Tuning the volume per atom of ZrPtGe2 (Pmn2_1) by biaxial strain in the (010) plane

To find the biaxial strain in the (010) plane giving ZrPtGe2 (Pmn2_1) a volume per atom of 17.86 Å³ (tolerance 0.02 Å³), a series of PBEsol calculations was run in VASP. Permitted settings for the runs: 0, +1.2, +2.4 and +3.6 %.

The search starts at 0 %, with a result of 17.37 Å³. Given that the present value is too low and that stretching a crystal usually gives it more volume, the appropriate next setting is +2.4 %. It gives 17.69 Å³. A straight line through the last two points meets the target at about +3.7 %, so the next run is at +3.6 %, the nearest available setting. It gives 17.85 Å³. The deviation from the target is within the tolerance, which ends the search.

The runs described above are listed below in the order in which they were performed.

\begin{tabular}{lr}
\hline
strain (\%) & volume per atom (Å³) \\
\hline
0 & 17.37 \\
2.4 & 17.69 \\
3.6 & 17.85 \\
\hline
\end{tabular}